To identify which of 12 point defects in crystals that contain selenium has a change in volume per atom of 2.94 % within 0.20 %, we compute the change in volume per atom of individual candidates sequentially with PBE+D3(BJ) in VASP.

For each candidate, the distance to the site's neighbours has been determined in earlier calculations. These values are collected below.

```
candidate   crystal structure                      defect  mean distance to neighbours (Å)
W4Se3S5                  P3m1  Cl-doped, cell of 36 atoms                             2.54
ScSbTe2Se                 R3m                      25% Cl                             2.71
W2Mo2Se3S5               P3m1  Sb-doped, cell of 36 atoms                             2.60
NbMoSe3S                 P3m1  Br-doped, cell of 24 atoms                             2.58
TiMoSe4                 P-6m2                    6.25% As                             2.54
W2Se3S                   P3m1                    16.7% Br                             2.71
HfTiSe2S2               P-3m1  Sn-doped, cell of 24 atoms                             2.69
VW3Se4S4                P-6m2                       25% I                             2.82
TaSbSe2S2               P-6m2                     12.5% I                             3.13
TiPtTe2Se2               P3m1                      25% Bi                             2.76
PtSn2Se4S2                 Cm  Cl-doped, cell of 27 atoms                             2.68
GeSeS                    P3m1   N-doped, cell of 27 atoms                             1.96
```

Within point defects in crystals that contain selenium, a larger distance to the site's neighbours has mostly been found together with a larger change in volume per atom in previous results, and this observation informs which candidate is examined next.

The first candidate is Cl-doped W4Se3S5, with a calculated change in volume per atom of 0.11 %.

With the result too low, VW3Se4S4 with 25% I is selected for its larger distance to the site's neighbours (2.82 Å). Its calculated value is 3.02 %.

This identifies the crystal sought, and no further candidates need to be examined.